# Tuning the density of ZrB2 (P6/mmm) by pressure

The target is a density of 6.242 g/cm³ for ZrB2 (P6/mmm), with a tolerance of 0.010 g/cm³. The setting varied is pressure, and each point is calculated with PBEsol in SIESTA 5.4.2. No settings other than 0, 2.5, 5 and 10 GPa can be run.

The search begins at 10 GPa, with a result of 6.416 g/cm³. The value so far is too high. Since pressure raises the density, the next run uses 5 GPa, which gives 6.303 g/cm³. A linear estimate from the last two points gives about 2.3 GPa. The closest setting available, 2.5 GPa, gives 6.245 g/cm³. That matches the target of 6.242 g/cm³ within the tolerance, and the search stops here.